# Screening crystals of space group R-3m by bulk modulus

Among 11 crystals of space group R-3m, which has a bulk modulus of 89 GPa? We accept a deviation of 8 GPa. The bulk modulus comes from PET-MAD-S 1.6 calculations in UPET, one candidate at a time. Each candidate's volume per atom, taken from earlier calculations:

```
candidate  volume per atom (Å³)
AlWN2                       9.1
TiVGe2                     16.2
CuAuSn                     19.1
HfNb4C2N3                  11.2
ZrTaSi2                    17.9
TiNb4C2N3                  10.8
ZrNb4C2N3                  11.4
Ta2GeC                     14.2
In2TeSe                    27.8
Hf2GaC                     16.2
MgCdSe2                    21.7
```

Earlier results on crystals of space group R-3m show volume per atom and bulk modulus moving in opposite directions in most cases. So a larger volume per atom points to a lower bulk modulus.

The first calculation, for AlWN2, gives a bulk modulus of 329 GPa. This lies above the target. We move to a larger volume per atom and pick MgCdSe2 (21.7 Å³). It gives 65 GPa. A straight line through the last two results puts the target at a volume per atom of about 20.6 Å³. The closest remaining candidate is CuAuSn, at 19.1 Å³. It gives 92 GPa. So this crystal is the one. The search took three runs.